**Density of HfV4C3 (P6_3/mmc) and the strain along [0001] under uniaxial stress required for a given value**

Calculations with PBEsol in VASP are carried out at several values of the strain along [0001] under uniaxial stress until the density of HfV4C3 (P6_3/mmc) lies within 0.008 g/cm³ of 8.005 g/cm³. Only the settings -2, -1, 0, +1 and +2 % may be used for the runs.

A first run at 0 % gives 7.938 g/cm³. Given that stretching a crystal usually lowers its density, a value that is too low points towards −1 %. The run at that setting gives 7.981 g/cm³. A straight line through the last two runs reaches the target at about −1.6 %. The nearest available setting, −2 %, gives 8.022 g/cm³. No available setting meets the target. Settings −2 % and −1 % are adjacent and bracket 8.005 g/cm³, yet both miss it by more than the tolerance. The nearer result, 8.022 g/cm³, comes from −2 %, and a straight line between the two results crosses the target at roughly −1.6 %.